Among 14 crystals that contain strontium, I wanted to find one with a formation energy of -1.604 eV/atom, allowing 0.090 eV/atom. Rather than calculating all of them, I computed the formation energy with HSE06 in the unnamed plane-wave code for one candidate after another. I begin with the volume per atom of the candidates, known from earlier calculations and given in the table below.

```
candidate            structure  volume per atom (Å³)
SrCd2O3                   Cmmm                  16.3
SrCaTiPtO6                 I-4                  11.6
SrPbO3        cubic perovskite                  15.0
Sr2ZnBiP                P2_1/m                  31.3
Sr2ZnCu2S2O2            I4/mmm                  15.9
SrPd4O8                   R-3m                  15.1
BaSr2Fe3O9               P-3m1                  11.6
SrB2C2                  I4/mcm                  11.8
BaSrGe2O6                Fm-3m                  11.4
BaSr3Sb2O                 I4mm                  32.0
SrVO3         cubic perovskite                  11.0
SrReF6                    R-3m                  13.9
KSrHf2O6                P4/mmm                  14.2
SrPdAs                P6_3/mmc                  23.7
```

For crystals that contain strontium, previous results indicate that the formation energy is mostly higher when the volume per atom is larger. This tells me which candidate to take next.

A first calculation, for SrPd4O8, gives -0.613 eV/atom.

Too high. The next choice is therefore SrVO3, with a smaller volume per atom of 11.0 Å³. Its result is -2.782 eV/atom.

On a linear estimate, the target corresponds to a volume per atom of about 13.2 Å³. Among the candidates not yet tried, SrReF6 is closest with 13.9 Å³. Its result is -2.951 eV/atom.

With SrReF6 the value went the wrong way, against the expected tendency. Clearly the volume per atom does not settle the matter alone, and the search goes on. Since the value falls short of the target, the next candidate should have a larger volume per atom. I chose SrPbO3 (15.0 Å³) and obtained -1.588 eV/atom.

That matches the target of -1.604 eV/atom, and the search among the crystals is complete.